Which of these 11 films with (010) faces comes to an ionisation energy of 5.681 eV, within 0.100 eV? Each is calculated in turn with r2SCAN using the unnamed code. All structures were taken after a relaxation with PBEsol.

Previous calculations supply the following values of band gap:

| candidate | crystal structure | film | band gap (eV) |
|---|---|---|---|
| Ba2LaTaO6(010) | C2/m | 9.1 Å | 2.6 |
| SrTaNO2(010) | Pmc2_1 | 23.0 Å | 1.8 |
| Ga3InSbAs3(010) | Cm | 10.4 Å | 0.9 |
| Ta2O5(010) | Pmmn | 19.5 Å | 1.5 |
| SrCaCd4Sb4(010) | C2/m | 4.7 Å | 1.6 |
| In4Te3O3(010) | Cm | 8.3 Å | 1.2 |
| Al3SbAsP(010) | Cm | 4.1 Å | 2.1 |
| SnO2(010) | Pbca | 4.8 Å | 2.9 |
| SiO2(010) | Pna2_1 | 7.0 Å | 4.2 |
| Si3GeC(010) | Cm | 7.1 Å | 0.1 |
| Si5Ge3C2(010) | Cm | 7.1 Å | 0.3 |

Previous work on films with (010) faces shows that their band gaps and ionisation energies mostly increase together, which guides the selection.

The calculation for Si5Ge3C2(010), the first candidate, gives 5.054 eV.

The result is below the target. We turn to Ga3InSbAs3(010), whose band gap is larger at 0.9 eV, and obtain 5.041 eV.

The calculation for Ga3InSbAs3(010) moved away from the target. The band gap is therefore not the only guide, but the search goes on. To raise the result, we choose Ta2O5(010), whose band gap of 1.5 eV is larger. The calculation gives 5.878 eV.

Based on a straight line through the last two values, the target lies at a band gap of approximately 1.4 eV. The closest candidate not yet calculated is In4Te3O3(010), at 1.2 eV, and its result is 5.702 eV.

This crystal is therefore the one sought, and the search ends after four runs.